**Searching for a wanted density across crystals of space group P4/mmm**

We have 12 crystals of space group P4/mmm, and we want to find one with a density of 3.726 g/cm³, within 0.100 g/cm³. The density is calculated with PW91 in SIESTA, one candidate at a time. To guide the search, we can use the mean atomic mass, which is known for all candidates. Here it is:

| candidate | mean atomic mass (u) |
|---|---|
| Ba2LaTi3O8 | 48.94 |
| Sr2HfSnO6 | 56.84 |
| BaAl2SnO6 | 40.60 |
| Ba2ZrSnO6 | 58.06 |
| Ca2LiGaO4 | 27.60 |
| Ta2Cu | 141.82 |
| TiAl2Cu | 41.34 |
| Ti2CN | 30.44 |
| MgCdTe2 | 97.98 |
| HgSnS2 | 95.86 |
| Ba2ZrHfO6 | 64.04 |
| TiAl | 37.42 |

Earlier results for crystals of space group P4/mmm show that those with a higher mean atomic mass mostly have a higher density as well. We can use this to guide our choice among the candidates. First we take MgCdTe2, for which the density is 5.791 g/cm³. To bring the value down, a crystal with a lower mean atomic mass is needed. Ba2ZrHfO6, with a mean atomic mass of 64.04 u, gives 7.102 g/cm³. The result for Ba2ZrHfO6 moved away from the target, against the rule of thumb. So the mean atomic mass is not all that matters here. We continue the search. Since the value exceeds the target, the next candidate should have a lower mean atomic mass. The calculation for Ca2LiGaO4, whose mean atomic mass is 27.60 u, gives 3.701 g/cm³. We can stop here: this crystal meets the target of 3.726 g/cm³.